The biaxial strain in the (0001) plane required for TiTe2 (CdI2 type) to have a Fermi velocity of 4.053 ×10⁵ m/s, within a tolerance of 0.030 ×10⁵ m/s, is found through a series of LDA calculations in SIESTA 5.4.2. Runs can be carried out at 0, +1, +2 and +3 %, and at no other setting.

The first run, at 0 %, gives 4.439 ×10⁵ m/s.

The value from the first run, made at the end of the available range, is too high. The search accordingly moves to the settings that remain on one side, beginning with +2 %, which gives 4.049 ×10⁵ m/s. The result therefore matches the target of 4.053 ×10⁵ m/s within the tolerance, and no further runs are needed.